The task is to find the strain along [111] under uniaxial stress that brings the density of SrTiO3 (cubic perovskite) to 5.33 g/cm³, within 0.01 g/cm³. Each run is a calculation with LDA in VASP. Only the settings -4.5, -3, -1.5 and 0 % are available for the calculations.

At 0 %, the calculation gives 5.29 g/cm³.

Physics helps here: stretching a crystal usually lowers its density. The current value is too low. So we move to -3 %. Its result is 5.37 g/cm³.

We draw a straight line through the last two results. It meets the target near -1.5 %. We run at -1.5 %, the closest setting, and get 5.33 g/cm³.

The tolerance is met. The search took three runs.